For ThTiB4 (Cmmm), we look for the share of B replaced by C at which the lattice parameter c equals 3.679 Å within a tolerance of 0.002 Å. The answer is found by running PBEsol calculations in the unnamed plane-wave code at several settings. Calculations in this data set can be run only at 0, 3.12, 6.25 and 12.5 %, and no intermediate settings are available.

A first calculation at 6.25 % returns 3.687 Å. The value is above the target. Since one run alone does not tell in which direction to go, a second one follows at 12.5 %, giving 3.706 Å. Drawing a straight line through the two most recent results puts the target at about 3.6 %. The closest setting that can be used is 3.12 %, which gives 3.678 Å. This is within the tolerance of the target, so the search ended here after three runs.